**Density screening of crystals that contain boron against a target value**

Using the unnamed code with r2SCAN+SOC, the density is calculated for candidates from 13 crystals that contain boron, one at a time, until one reaches 7.26 g/cm³ within 0.20 g/cm³.

The mean atomic mass is already known for every candidate and is listed below.

| candidate | mean atomic mass (u) |
|---|---|
| SiB4 (R-3m) | 14.27 |
| MoB (I4_1/amd) | 53.38 |
| Li2BC2 (I4/mmm) | 9.74 |
| AlBN2 (R3m) | 16.45 |
| ScBN2 (R3m) | 20.95 |
| Ga3InBBi5 (R3m) | 137.97 |
| Ge2BC2 (I4/mmm) | 36.02 |
| Ga3BSb3N (Cm) | 74.91 |
| Ge2B13 (R-3m) | 19.05 |
| Al6GaBP8 (F-43m) | 30.64 |
| B4C (R-3m) | 11.05 |
| ScGa2BN4 (P3m1) | 31.41 |
| WB3 (R-3m) | 54.07 |

Previous results show a tendency, within crystals that contain boron, for a higher mean atomic mass to go with a higher density. This informs the order in which candidates are examined.

First to be calculated is Ge2BC2, with a density of 4.88 g/cm³.

The result lies below the target. The next choice, Ga3BSb3N, has a higher mean atomic mass of 74.91 u and gives 5.68 g/cm³.

The value falls short of the target, so the next candidate should have a higher mean atomic mass. Ga3InBBi5, at 137.97 u, gives 7.30 g/cm³.

This meets the target of 7.26 g/cm³ to within tolerance, and the search among the crystals ends.